Calculations with PBE in Quantum ESPRESSO 7.5 were used to find the pressure at which the maximum zone-centre phonon frequency without LO shift of HfO2 (fluorite) came to 581 cm⁻¹, to within 2 cm⁻¹. Runs were available for 0, 4, 8 and 12 GPa, and only for these.

A first run was made at 8 GPa. It gave 594 cm⁻¹.

A second run was made at 12 GPa, because the value was too high and one run did not show the direction. This run gave 606 cm⁻¹.

Taking a straight line through the previous two runs, the target lay at about 3.7 GPa. 4 GPa was the nearest setting available and gave 582 cm⁻¹.

This was within the tolerance, and the search ended after three runs.